Question: which of 8 crystals of two elements has a density of 3.3 g/cm³, within 0.2 g/cm³? We calculate the density with PBEsol in the unnamed code, one candidate at a time.

The table lists the known mean atomic mass of each candidate.

```
candidate	structure	mean atomic mass (u)
CrO2	P6_3/mmc	28.0
WTe2	P4_2/mnm	146.3
NiSn3	Cu3Au type	103.7
MoSe2	P6_3/mmc	84.6
NiGe	P4/mmm	65.7
TaCo3	Cu3Au type	89.4
LiCl	P6_3mc	21.2
AgO	zinc blende	61.9
```

For crystals of two elements, earlier results point one way: a higher mean atomic mass mostly comes with a higher density. The choice of candidate follows this.

1. Starting with NiSn3, we get a density of 8.0 g/cm³.
2. Too high. So next a crystal with a lower mean atomic mass: AgO, whose mean atomic mass is 61.9 u. It gives 6.8 g/cm³.
3. Since that is too high, we pick a crystal with a lower mean atomic mass, namely LiCl at 21.2 u. It gives 1.7 g/cm³.
4. On a straight line through the last two points, the target needs a mean atomic mass of roughly 34.0 u. Nearest among those left: CrO2, at 28.0 u. It gives 4.4 g/cm³.

After four runs, the search ends without a match. The rule behind the search, together with the results, puts the mean atomic mass of the wanted crystal between 21.2 u and 28.0 u, and no candidate we have not yet tried lies in that interval. The nearest result was for CrO2, with 4.4 g/cm³.